In this section, the biaxial strain in the (0001) plane was sought at which the mean nearest-neighbour distance of Zn4HgSe2S3 (Cm) reached 2.4020 Å to within 0.0020 Å. The runs were made with PET-MAD-S 1.6 in UPET 0.3.1. Calculations could be performed at -2, -1, 0, +1 and +2 %, and at these settings alone.

A first run was made at 0 %. It gave 2.3873 Å.

Because stretching a crystal usually moves its atoms apart, and the value up to this point was too low, +1 % was taken as the next setting. It yielded 2.3951 Å.

A straight line through the last two runs reached the target at about +1.9 %. The nearest available setting was +2 %, which gave 2.4023 Å.

With this value inside the tolerance, the search was complete after three runs.

The following table gathers all the runs in the order in which they were made.

| strain (%) | mean nearest-neighbour distance (Å) |
|---|---|
| 0 | 2.3873 |
| 1 | 2.3951 |
| 2 | 2.4023 |